### Search among crystals that contain barium for a given mean nearest-neighbour distance

Of 11 crystals that contain barium, one with a mean nearest-neighbour distance of 3.14 Å, within 0.04 Å, is sought. Each candidate is calculated in turn with PBE+rVV10L in VASP. Each candidate, with its mean atomic mass, which is already known:

| candidate | mean atomic mass (u) |
|---|---|
| BaSrZr2S6 (P-6m2) | 60.0 |
| BaAgBi (P6_3/mmc) | 151.4 |
| Ba3Hf2PbO9 (P4/mmm) | 74.7 |
| Ba2ZrTaO6 (P4/mmm) | 64.3 |
| BaAgAs (P6_3/mmc) | 106.7 |
| Ba3ZrHf2O9 (P4/mmm) | 66.9 |
| Ba2TiRuO6 (Fm-3m) | 52.0 |
| BaSrZr2Te6 (P-6m2) | 117.3 |
| BaSnO3 (Imma) | 60.8 |
| Ba2TaGaO6 (P4/mmm) | 62.1 |
| Ba2Ag2BiAs (P-6m2) | 129.1 |

Among crystals that contain barium, a higher mean atomic mass has mostly gone with a larger mean nearest-neighbour distance in earlier results. The choice of candidate follows this trend.

The first candidate is BaAgAs. Its mean nearest-neighbour distance: 2.94 Å. Too low. Next candidate, higher in mean atomic mass: BaSrZr2Te6 (117.3 u), with 3.09 Å. Linear estimate from the last two results: mean atomic mass about 120.8 u. Closest remaining candidate: Ba2Ag2BiAs, at 129.1 u. Result: 3.03 Å. Result for Ba2Ag2BiAs: further from the target, against expectation from mean atomic mass. The search continues nonetheless. Since the last result is too low, the next candidate has a higher mean atomic mass: BaAgBi, at 151.4 u, giving 3.15 Å. The result matches the target 3.14 Å, so this is the crystal looked for. The search stops after four runs.